# Looking through crystals that contain indium for the right formation energy

This search goes through 13 crystals that contain indium looking for a formation energy of -0.67 eV/atom, within 0.08 eV/atom. We run PBEsol in the unnamed plane-wave code on one candidate at a time.

Earlier calculations already give the volume per atom of each candidate, listed below.

```json
[
  {"candidate": "Al2GaInN4 (Aem2)", "volume per atom (Å³)": 11.801},
  {"candidate": "Ca2In2O5 (Ima2)", "volume per atom (Å³)": 14.035},
  {"candidate": "In2BP3 (P3m1)", "volume per atom (Å³)": 20.592},
  {"candidate": "Y3Mg2In (P-3m1)", "volume per atom (Å³)": 25.998},
  {"candidate": "InBP2 (P-4m2)", "volume per atom (Å³)": 17.521},
  {"candidate": "InAg (P3m1)", "volume per atom (Å³)": 20.360},
  {"candidate": "InSbTe4 (Cmmm)", "volume per atom (Å³)": 34.782},
  {"candidate": "InAgSe2 (R-3m)", "volume per atom (Å³)": 21.657},
  {"candidate": "MgZr2In2CdNi4 (Amm2)", "volume per atom (Å³)": 16.531},
  {"candidate": "Y4AlGaIn4N10 (Pm)", "volume per atom (Å³)": 12.517},
  {"candidate": "AlIn3O6 (Cm)", "volume per atom (Å³)": 12.142},
  {"candidate": "Al2GaInS6 (Cm)", "volume per atom (Å³)": 20.182},
  {"candidate": "InNiSb (half-Heusler)", "volume per atom (Å³)": 19.724}
]
```

We lean on earlier results for crystals that contain indium, in which a larger volume per atom mostly goes together with a higher formation energy.

1. Our first calculation, for Y3Mg2In, gives -0.29 eV/atom.
2. The value is too high, so we went for InAgSe2, which has a smaller volume per atom of 21.657 Å³. It gives -0.33 eV/atom.
3. That is too high, so we moved to a crystal with a smaller volume per atom: InNiSb, at 19.724 Å³. It gives -0.18 eV/atom.
4. For InNiSb the result moved away from the target, which shows that the volume per atom alone does not settle it. The search continues. To bring the value down to the target, we chose a crystal with a smaller volume per atom, namely MgZr2In2CdNi4 at 16.531 Å³. The result is -0.28 eV/atom.
5. To bring the value down to the target, we chose a crystal with a smaller volume per atom, namely Y4AlGaIn4N10 at 12.517 Å³. The result is -0.73 eV/atom.

That matches the target of -0.67 eV/atom, so this crystal is our answer and the search is done.